**Exercise: choosing among crystals that contain bismuth by Debye temperature**

Which of these 10 crystals that contain bismuth reaches a Debye temperature of 468.34 K, within 10.00 K? Candidates are calculated singly with MACE-MPA-0 in MACE.

From earlier calculations, the candidates have the following values of volume per atom.

| candidate | volume per atom (Å³) |
|---|---|
| Ba2ScBiO6 (P4/mmm) | 15.5 |
| SrBiSbO6 (P312) | 15.9 |
| AlFeBi2O6 (P4/mmm) | 11.5 |
| Bi5Sb3 (R3m) | 35.4 |
| Na2VBiO6 (R3) | 12.5 |
| LaBi (rock salt) | 37.2 |
| Ga12BiSb4AsP6 (Cm) | 25.0 |
| Na2SnBiAsS6 (P3) | 24.7 |
| KSn2BiO6 (Fm-3m) | 13.5 |
| ScIn2BiO6 (P-3m1) | 14.5 |

Earlier results for crystals that contain bismuth show that a larger volume per atom mostly goes with a lower Debye temperature. This guides the choice. Candidate 1 is Na2VBiO6, which gives 336.30 K. To bring the value up, we choose a smaller volume per atom. AlFeBi2O6 has 11.5 Å³ and gives 468.99 K. AlFeBi2O6 gives 468.99 K, close enough to 468.34 K. Two runs were needed.